Question: at which biaxial strain in the (11-20) plane does the band gap of TiO2 (P3_221) reach 4.014 eV, within 0.010 eV? Calculations with r2SCAN in VASP answer it. Structures had been relaxed with PBEsol before these calculations. Runs are possible only at the following settings: -2.4, -1.2, 0, +1.2 and +2.4 %.

Starting at +1.2 %, the result is 3.814 eV.

Too low. With one run the direction is unknown, so a second run is made at 0 %. It gives 3.858 eV.

The last step went the right way but not far enough. The next run, at −1.2 %, gives 3.950 eV.

Drawing a straight line through the last two results puts the target near −2.0 %. The run at −2.4 %, the nearest setting, gives 4.010 eV.

This matches the target of 4.014 eV within the tolerance, so the search ends after four runs.